Calculations with CHGNet 0.3.0+D3(BJ) in the chgnet package locate the biaxial strain in the (0001) plane at which the strain normal to the plane of InSe (P-6m2) comes to -1.38 %, accepting a deviation of 0.20 %. We compute this quantity only at -2, -1, +1 and +2 %.

At +2 %, the calculation yields -2.39 %.

With the current value too low, we turn to -1 %, because a crystal that is stretched in a plane usually gets thinner across it. This run yields 1.06 %.

A linear estimate from the last two runs puts the target near +1.1 %, so we run at +1 %, the closest available setting, and obtain -1.24 %.

With this value inside the tolerance around the target of -1.38 %, the search concludes.